# Crystals that contain copper selected by their effective electron mass

One by one, 9 crystals that contain copper are calculated with revPBE in SIESTA 5.4.2, with the goal of finding an effective electron mass of 0.7 mₑ within 0.1 mₑ. The band gap of every candidate is already known from earlier calculations and is collected below.

\begin{tabular}{lr}
\hline
candidate & band gap (eV) \\
\hline
CsCuF2 (R-3m) & 0.631 \\
LaCuPCl (R3m) & 1.999 \\
ZrZnCu2S4 (I-4) & 1.142 \\
BaCuOF (P4/nmm) & 0.435 \\
LaCuAsCl (R3m) & 1.939 \\
Cu3AgCl4 (P-43m) & 0.754 \\
LaCuSbCl (R3m) & 1.591 \\
ScInCu2O4 (P2/m) & 1.171 \\
CuPbOF (P4/nmm) & 0.474 \\
\hline
\end{tabular}

Within crystals that contain copper, earlier results link a larger band gap to a larger effective electron mass in most cases, which offers a guide for the search.

The search starts with CuPbOF, whose effective electron mass is found to be 0.5 mₑ.

As the value is too low, the next candidate should have a larger band gap. For CsCuF2, with 0.631 eV, the calculation gives 0.5 mₑ.

This is too low, so a crystal with a larger band gap is chosen next: Cu3AgCl4, with a band gap of 0.754 eV. It gives 0.3 mₑ.

Contrary to the expected tendency, Cu3AgCl4 lies further from the target. The band gap alone does not decide the outcome, and we continue. Being below the target, this result leads us to ScInCu2O4, which has a larger band gap of 1.171 eV. The calculation returns 0.6 mₑ.

That crystal meets the target within the tolerance, so the search concludes here, having taken four runs.